**Pressure needed for a chosen mean nearest-neighbour distance in TiTaO4 (Cmmm)**

The aim here is to find the pressure at which TiTaO4 (Cmmm) has a mean nearest-neighbour distance of 1.9783 Å, to within 0.0020 Å. The runs were done with PBEsol in SIESTA. Bear in mind that we can only look at 0, 2.5, 5, 7.5 and 10 GPa, since those are the settings for which runs can be done here.

A first calculation at 7.5 GPa yields 1.9706 Å. The value so far is too low. Since pressure usually brings the atoms closer together, the next setting to try is 2.5 GPa, which gives 1.9875 Å.

A straight line through the last two runs reaches the target at about 5.2 GPa. The nearest available setting is 5 GPa, which gives 1.9789 Å. This is within the tolerance of the target, so the search stops here after three runs.